Calculations with PET-OMAD-S in UPET were run to find the share of S replaced by Se that brought the lattice parameter a of Sb2S3 (single layer) to 3.9062 Å within 0.0060 Å. Only the settings 0, 16.7, 50, 83.3 and 100 % were available for runs.

At 100 %, the initial run yielded 3.9238 Å. Since the first run was already at the limit of the range and gave too high a value, the remaining settings all lay in one direction. 50 % was selected next. Result: 3.8532 Å. By linear estimate from the two latest runs, the target lay near 88 %. The next run used 83.3 % and gave 3.9083 Å. This was within the tolerance, and the search ended after three runs.